## Finding the biaxial strain in the (0001) plane that gives Li2NbOsO6 (R3) the wanted in-plane stress

Using LDA in Quantum ESPRESSO 7.5, we look for the biaxial strain in the (0001) plane at which Li2NbOsO6 (R3) reaches an in-plane stress of −5.7 GPa, allowing 0.5 GPa either way. The available settings are -2.4, -1.2, +1.2 and +2.4 %, and no others can be run.

The first run, at −1.2 %, gives −2.7 GPa. Running −2.4 % next gives −5.5 GPa. The choice of side comes from the fact that more stretching needs more tensile stress, and the value before it was too high. With that, the result is inside the tolerance and no further runs are needed.